This workflow searches for the biaxial strain in the (0001) plane that brings the band gap of Rb2SnF6 (P-3m1) to 5.265 eV (tolerance 0.006 eV). Each run is a PBE calculation in GPAW. Only the settings 0, +1, +2 and +3 % are available for runs in this workflow.

The search begins with a run at +3 %. The result is 5.223 eV. With the first run at the limit of the range giving too low a value, the remaining settings all lie on one side of it. Of these, +2 % is taken next. The result is 5.265 eV. This meets the target of 5.265 eV within the tolerance, which concludes the search.